Finding the strain along [010] under uniaxial stress at which ScTaB2 (Pmn2_1) attains a chosen volume per atom

Using PBEsol in VASP, I searched for the strain along [010] under uniaxial stress at which the calculated volume per atom of ScTaB2 (Pmn2_1) equals 11.964 Å³ to within 0.010 Å³. Calculations can be carried out only at the following settings: -1.5, -0.75, 0, +0.75 and +1.5 %.

My first run used 0 % and gave a value of 11.855 Å³. It is known that stretching a crystal usually gives it more volume. As my value so far was too low, I moved to +0.75 %, where the calculation gave 11.908 Å³.

The last two runs, joined by a straight line, point to about +1.54 %. At +1.5 %, the closest available setting, I obtained 11.962 Å³. With this value inside the tolerance, I stopped the search after three runs in total.